The task: find one of 12 crystals of four elements whose band gap is 6.3 eV, within 0.1 eV. We calculate candidates one by one with LDA in GPAW 26.7.0. Before these calculations we relax all structures with PBE. The table gives the known mean atomic mass of each candidate.

| candidate | mean atomic mass (u) |
|---|---|
| CaYAlO4 (I4mm) | 31.4 |
| VWSi2C4 (P3m1) | 42.4 |
| LaLuTl2S4 (C2/m) | 106.4 |
| LiSiBO4 (I-4) | 15.7 |
| LaSc2BiO6 (P3m1) | 53.4 |
| YInSi2O7 (C2) | 33.8 |
| SiGeSn2O8 (Immm) | 38.8 |
| ScAlGa2N4 (P3m1) | 33.4 |
| MgCd2HgTe4 (Cm) | 120.0 |
| GaInSbAs (R3m) | 95.3 |
| Cs2ZrAsP (Immm) | 92.6 |
| Na2Ta2S3O3 (R3) | 55.2 |

We draw on earlier results for crystals of four elements. In these, a higher mean atomic mass mostly means a smaller band gap. That steers the choice. First we calculate VWSi2C4. We get 0.0 eV. The result lies below the target. The next candidate needs a lower mean atomic mass. We take LiSiBO4 (15.7 u) and get 6.3 eV. So this crystal is the one we want. The search ends.